Which biaxial strain in the (100) plane brings Ni3PdSn4 (Pm) to the wanted density?

At which biaxial strain in the (100) plane does the density of Ni3PdSn4 (Pm) come to 9.295 g/cm³, within 0.008 g/cm³? We run LDA calculations in SIESTA 5.4.2 to find out. We restrict the search to 0, +1, +2 and +3 %, since the setup allows runs at these settings only.

The first result is 9.451 g/cm³, at 0 %. The last run leaves the value too high. It is known that stretching a crystal usually lowers its density. Accordingly, the next run takes +2 %, giving 9.334 g/cm³. The last two runs define a straight line that meets the target at roughly +2.7 %. We take +3 %, the nearest available setting, and obtain 9.301 g/cm³. The value is close enough to 9.295 g/cm³, so no further runs follow.